Strain along [010] under uniaxial stress as a route to a target density in Ga2In2Te3Se (Fmm2)

Which strain along [010] under uniaxial stress gives Ga2In2Te3Se (Fmm2) a density of 5.636 g/cm³, within 0.008 g/cm³, is determined here by calculations with PBE in VASP. Runs could be performed at 0, +1.5, +3 and +4.5 % and at no other settings.

Starting at 0 %, the value obtained is 5.689 g/cm³. The value so far was too high. Since stretching a crystal usually lowers its density, the next run moved to +3 %, which gave 5.588 g/cm³. The last two runs, joined by a straight line, point to about +1.6 %. The closest available setting, +1.5 %, gives 5.638 g/cm³. Since this is within the tolerance of the target value, the search was complete after three runs.